We search for the strain along [110] under uniaxial stress that brings the band gap of NaF (rock salt) to 6.977 eV, allowing 0.002 eV, using r2SCAN in Quantum ESPRESSO 7.5. All crystals entered the calculations in structures previously relaxed with PBE. Runs are possible only at -2, -1, 0, +1 and +2 %, so the answer is limited to these settings.

The first run, at +2 %, gives 6.877 eV. Run one was made at the edge of the available settings. Its value was too low, which leaves settings on one side only. Setting +1 % comes next and gives 6.923 eV. From the last two runs, a linear estimate gives -0.2 %. At 0 %, the closest available setting, the result is 6.968 eV.

Right direction, not far enough: we move on to -2 % and obtain 6.983 eV. Drawing a straight line through the last two points gives about -1.2 %. The nearest setting we can use, -1 %, yields 6.977 eV. With this, the target is met and the search is complete.

The table below lists all runs described above, in the order in which they were made.

```
strain (%)  band gap (eV)
2                   6.877
1                   6.923
0                   6.968
-2                  6.983
-1                  6.977
```